Identification of a crystal with a specified minimum direct gap among crystals that contain germanium

A minimum direct gap of 3.58 eV, within 0.10 eV, is to be found among 13 crystals that contain germanium. Calculations with BLYP in SIESTA 5.4.2 are carried out for one candidate at a time. Relaxation of the crystal structures had been carried out with PBEsol before the present calculations were made.

Values of the mean atomic mass, known beforehand for every candidate, are collected in the following table.

\begin{tabular}{lrr}
\hline
candidate & structure & mean atomic mass (u) \\
\hline
Si3Ge3N8 & Pm & 29.59 \\
Si2GeSnO8 & Imm2 & 31.29 \\
HfGeO4 & P-4m2 & 52.52 \\
GeSn3O8 & Pmmm & 46.40 \\
Hf3Ge3N8 & R3 & 61.82 \\
SiGe & R3m & 50.36 \\
TiMnRhGe & F-43m & 69.59 \\
Sc2GeTe3Se & Imm2 & 89.19 \\
Mg2GeO4 & P-3m1 & 26.46 \\
GeSnO4 & Cmmm & 42.56 \\
Ti2NiPtGe2 & R3m & 82.46 \\
Hf3GeO8 & Pmm2 & 61.34 \\
MgGeO3 & R-3 & 28.99 \\
\hline
\end{tabular}

The choice is guided by a trend seen in earlier results for crystals that contain germanium: among them, a higher mean atomic mass mostly goes with a smaller minimum direct gap. The search begins with Ti2NiPtGe2, and its minimum direct gap is found to be 1.25 eV. The value is too low. The next candidate is therefore GeSn3O8, whose mean atomic mass is lower, at 46.40 u, and for which 0.52 eV is obtained. The result for GeSn3O8 moved away from the target, contrary to the rule of thumb, so the mean atomic mass evidently does not account for everything. The search is continued. A crystal with a lower mean atomic mass is needed because the last value is too low. The choice falls on MgGeO3 (mean atomic mass 28.99 u), which gives 4.06 eV. A straight line through the last two results places the target at a mean atomic mass of about 31.35 u. Of the candidates left, Si2GeSnO8 comes nearest, with 31.29 u, and it gives 2.54 eV. To raise the result, a crystal with a lower mean atomic mass is required, and Si3Ge3N8, with 29.59 u, is selected. It gives 3.51 eV. With this, the crystal that was sought has been found.